Finding the biaxial strain in the (001) plane that gives NiPtRu2Ge4 (Pm) the right mean nearest-neighbour distance

Calculations with MACE-MPA-0+D3(BJ) in MACE 0.3.16 are used to track down the biaxial strain in the (001) plane at which the mean nearest-neighbour distance of NiPtRu2Ge4 (Pm) comes to 2.4348 Å, allowing a margin of 0.0010 Å. Because runs can only be performed at -0.8, 0, +0.8 and +1.6 %, the question comes down to choosing among these settings.

To begin with, a run at −0.8 % gives 2.4282 Å. So far the result is too low. Physics offers a guide here: stretching a crystal usually moves its atoms apart. Following that hint, the next run uses +0.8 % and yields 2.4380 Å.

On a linear estimate, the target lies at about +0.28 %. The nearest setting that can be used is 0 %, and it gives 2.4329 Å. No available setting delivers the target of 2.4348 Å within the tolerance. It lies between the results of the neighbouring settings 0 % and +0.8 %, of which 0 % is closer at 2.4329 Å. Drawing a straight line between those two results suggests the target would be met at around +0.30 %.